**Search over thickness of a film with (110) faces for a wanted band gap of HfNF (half-Heusler)**

The aim of this search is to find the thickness of a film with (110) faces at which the band gap of HfNF (half-Heusler) reaches 3.19 eV, within 0.01 eV. Each setting is checked by a calculation with PBEsol in VASP. The available settings are 5.4, 9.1, 12.7 and 16.3 Å, and runs at any other setting are not possible.

The initial run is made at 9.1 Å and returns 3.11 eV. Because the result is too low and one run cannot tell which way to go, 12.7 Å is tried as a second setting, giving 3.17 eV. Continuing in the same direction, which proved correct but insufficient, the run at 16.3 Å yields 3.19 eV. The value is close enough to the target, and the workflow ends the search at this point.